Which of 13 crystals that contain zinc has a formation energy of -1.721 eV/atom, within 0.040 eV/atom? The formation energy is calculated with PBEsol in GPAW, one candidate at a time.

Earlier calculations give the mean nearest-neighbour distance of each candidate:

```
candidate     structure  mean nearest-neighbour distance (Å)
Mg3Zn3Se5S         P3m1                                 2.46
MgZnSeS      I2_12_12_1                                 2.40
ZnCu               Pmma                                 2.53
Zn2PCl             P3m1                                 2.33
ZnCdHgTe3          P3m1                                 2.72
Zn4SiSnO8           I-4                                 1.84
ZnCu2GeTe4         Ama2                                 2.55
ZnNi               R-3m                                 2.49
ZnP2             Pna2_1                                 2.23
ZnSnO2           P4/nmm                                 2.12
ZnGeP2            I-42d                                 2.34
Zn3P2             Pn-3m                                 2.43
Zn3HgTe2Se2        Pmm2                                 2.53
```

Among crystals that contain zinc, earlier results show that a larger mean nearest-neighbour distance mostly goes with a higher formation energy, and the choice follows this. The first candidate is Mg3Zn3Se5S, and its formation energy comes out as -0.940 eV/atom. With the value too high, ZnP2 is tried next for its smaller mean nearest-neighbour distance of 2.23 Å. Result: -0.245 eV/atom. This time the rule fails: ZnP2 moves away from the target, so more than mean nearest-neighbour distance is at play. The search proceeds. Since the result exceeds the target, Zn4SiSnO8 follows, with a smaller mean nearest-neighbour distance of 1.84 Å, and yields -1.715 eV/atom. This is the crystal that was looked for. It meets -1.721 eV/atom, and the search needed three runs.